### Strain along [100] under uniaxial stress as a route to a target volume per atom in ZrHfN2 (P4/mmm)

Task: find the strain along [100] under uniaxial stress that gives ZrHfN2 (P4/mmm) a volume per atom of 11.466 Å³, within 0.010 Å³. The answer comes from PBEsol calculations done in VASP. The available settings are -2, -1, 0, +1 and +2 %, and no others can be run.

At 0 %, the first value is 11.562 Å³. The current result is too high, and stretching a crystal usually gives it more volume. The search therefore continues with -1 %, which gives 11.513 Å³.

By a linear estimate from the last two runs, the target lies at about -2.0 %. The next run uses the nearest setting, -2 %, and gives 11.463 Å³. This is within the tolerance. The search is complete.